I used PET-OMAD-S in UPET 0.3.1 to find which of 10 crystals of space group R3m reaches an estimated Vickers hardness of 6.0 GPa. The tolerance was 0.2 GPa, and each run covered one candidate. From earlier calculations we have the volume per atom for each candidate:

| candidate | volume per atom (Å³) |
|---|---|
| In7SbAs5P | 28.68 |
| Ga2In3AsP4 | 23.81 |
| Al4Sb3As | 27.52 |
| InBSb2 | 25.15 |
| GaIn4As5 | 27.19 |
| Al4InP5 | 21.38 |
| InBSbP | 21.44 |
| AlBSbP | 19.20 |
| Al3In2P5 | 22.35 |
| GaBSbP | 18.88 |

The choice was guided by earlier results for crystals of space group R3m. In those, a larger volume per atom mostly came with a lower estimated Vickers hardness.

1. The first candidate is GaIn4As5. Its estimated Vickers hardness comes out as 3.9 GPa.
2. This falls short. Al3In2P5 has a smaller volume per atom, 22.35 Å³, so I tried it next. It gives 5.5 GPa.
3. Joining the last two results with a straight line, the target falls at a volume per atom of about 20.84 Å³. Of the remaining crystals, Al4InP5 is closest, at 21.38 Å³. It gives 5.9 GPa.

With 5.9 GPa, Al4InP5 is within the tolerance. The search ended after three runs.